## Screening crystals that contain molybdenum for a target density of states near the Fermi level

The question is which of 12 crystals that contain molybdenum has a density of states near the Fermi level of 0.746 states/eV per atom, within 0.020 states/eV per atom. The density of states near the Fermi level is calculated for one candidate at a time with revPBE in Quantum ESPRESSO. The crystal structures had been relaxed with PBEsol before these calculations. Already known for all candidates, the mean atomic mass is listed below.

| candidate | structure | mean atomic mass (u) |
|---|---|---|
| TiMoN | I4_1md | 53 |
| CsGaMo2O6 | P4/mmm | 49 |
| MoB2 | R-3m | 39 |
| Ta4MoC5 | R-3m | 88 |
| ReMo2 | Fmmm | 126 |
| VMoSe5 | I4mm | 77 |
| WMo | P2_1/m | 140 |
| KMoSO | R3m | 46 |
| Cr2Mo5 | Fmmm | 83 |
| MoN | P6_3/mmc | 55 |
| VMoO5 | I4mm | 32 |
| VMoS5 | I4mm | 44 |

Earlier results for crystals that contain molybdenum show that those with a higher mean atomic mass mostly have a higher density of states near the Fermi level, and this guides the choice.

First in line is CsGaMo2O6, whose density of states near the Fermi level is 0.334 states/eV per atom. Too low. Next comes ReMo2, whose mean atomic mass is higher, at 126 u, and its result is 0.876 states/eV per atom. The value lies above the target, so the search turns to a lower mean atomic mass and takes Cr2Mo5, at 83 u. This gives 0.734 states/eV per atom. Here the search stops, since this crystal meets the target within the tolerance.